**Finding the biaxial strain in the (010) plane that gives MgTa2SnO8 (Amm2) a set volume per atom**

The biaxial strain in the (010) plane is sought at which the volume per atom of MgTa2SnO8 (Amm2) comes to 14.21 Å³ (tolerance 0.02 Å³). Method: PBE in GPAW. Only the settings -1, -0.5, 0, +0.5 and +1 % are available for runs.

A first run at 0 % yields 14.12 Å³. So far the value is too low, and stretching a crystal usually gives it more volume. This points to +1 %, giving 14.30 Å³. A straight line through the last two runs reaches the target near +0.50 %. The nearest available setting, +0.5 %, gives 14.21 Å³. This matches 14.21 Å³ within the tolerance. The search ends after three runs.